### Finding the biaxial strain in the (001) plane that gives ZnTe (zinc blende) a target volume per atom

The aim of this search is to find the biaxial strain in the (001) plane at which the volume per atom of ZnTe (zinc blende) reaches 28.3 Å³, within 0.1 Å³. The question is answered with r2SCAN calculations in GPAW 26.7.0. It should be kept in mind that the runs are restricted to the settings 0, +1.2, +2.4 and +3.6 %.

At +3.6 %, the first run gives a value of 29.2 Å³. So far the value is too high. Since stretching a crystal usually gives it more volume, the next setting should lie on the side that corrects this, and +2.4 % was chosen. It gave 28.9 Å³. A straight line through the last two results reaches the target at about 0.0 %. The nearest available setting is 0 %, which gives 28.3 Å³. This is close enough to the target to end the search, which took three runs in total.